Searching over pressure for a target band gap in CuI (zinc blende)

Using PBE in Quantum ESPRESSO, I searched for the pressure that brings the band gap of CuI (zinc blende) to 1.51 eV, within 0.02 eV. Runs can be done at 0, 2, 4 and 8 GPa and at no other setting.

The first run, at 0 GPa, gave 1.10 eV.

My first run used a setting at one end of the available range, and its value was already too low. That left only the settings on one side, so I ran 2 GPa next, which gave 1.22 eV.

The last two runs put the target at about 6.8 GPa on a straight line. At 8 GPa, the nearest available setting, I got 1.50 eV.

With 1.50 eV at 8 GPa, the target of 1.51 eV is met. The search took three runs.

I collect all the runs from this section in the following table, in the order in which they were made.

| pressure (GPa) | band gap (eV) |
|---|---|
| 0 | 1.10 |
| 2 | 1.22 |
| 8 | 1.50 |